# Finding the thickness of a hydrogen-capped film with (110) faces that gives SiGe (zinc blende) a chosen electron affinity

For SiGe (zinc blende), I searched for the thickness of a hydrogen-capped film with (110) faces that gives an electron affinity of 3.499 eV within 0.020 eV, using calculations with PBEsol in Quantum ESPRESSO. I could only run the calculations at 5.9, 9.8, 13.8 and 17.7 Å.

I started at 13.8 Å and got 3.592 eV.

Since the result was too high and a single run did not show the direction, I ran a second calculation at 9.8 Å, which gave 3.492 eV.

The result is within the tolerance, which ended the search after two runs.